The search looks among 9 crystals of space group Fm-3m that contain oxygen for one with a band gap of 1.30 eV, within 0.10 eV. Candidates are calculated one by one with optB88-vdW in VASP. Geometries were taken from a prior relaxation with PBEsol.

Known values of the mean atomic mass for all candidates are given below.

```
candidate  mean atomic mass (u)
LaNbPb2O6                  74.2
Ca2LaNbO6                  40.8
BaSrNb2O6                  50.7
LaNbSn2O6                  56.5
LaMg2NbO6                  37.6
MgZn7O8                    38.1
Ba2ZrSnO6                  58.1
Ba2LaNbO6                  60.2
Sr2ZrHfO6                  54.1
```

Earlier data on crystals of space group Fm-3m that contain oxygen show that the band gap is mostly larger where the mean atomic mass is higher. This holds for crystals of space group Fm-3m that contain oxygen and directs the search.

Ca2LaNbO6 comes first and gives a band gap of 3.00 eV. Too high, so the search moves to a lower mean atomic mass. LaMg2NbO6, with 37.6 u, gives 0.29 eV. By a straight line through the two latest results, the target lies near a mean atomic mass of 38.8 u. The nearest remaining candidate is MgZn7O8, with 38.1 u, which gives 1.24 eV. This is the crystal that was looked for, and the search ends.